One of 12 crystals of space group I4/mmm is wanted with a volume per atom of 15.000 Å³, within 0.900 Å³. Candidates are calculated one at a time with r2SCAN, using the unnamed plane-wave code. The table below lists the mean atomic mass of each candidate, which is already known.

```
candidate   mean atomic mass (u)
Cu5BrCl4                    53.9
TiTa2Nb2N5                  66.6
TaAl2Ni                     73.4
CuPt2                      151.2
WAs2                       111.2
HgPb2Te2Se                 158.2
Pb8Te4Se3S                 152.3
HfTi2N3                     52.7
BaRh2P2                     81.0
Zr3HfO8                     48.3
TiIn2                       92.5
Al8Co                       30.5
```

The choice is guided by a trend seen in earlier results for crystals of space group I4/mmm: those with a higher mean atomic mass mostly have a larger volume per atom as well.

1. To start with, BaRh2P2 is calculated and gives 19.820 Å³.
2. That is too high, so the next candidate should have a lower mean atomic mass: Cu5BrCl4, with 53.9 u. It gives 17.044 Å³.
3. On a linear estimate from the last two results, the target lies at a mean atomic mass near 33.9 u. Al8Co, with 30.5 u, is the closest of the remaining crystals and gives 14.831 Å³.

That is within the tolerance, so this crystal is the one the search was looking for, found after three runs.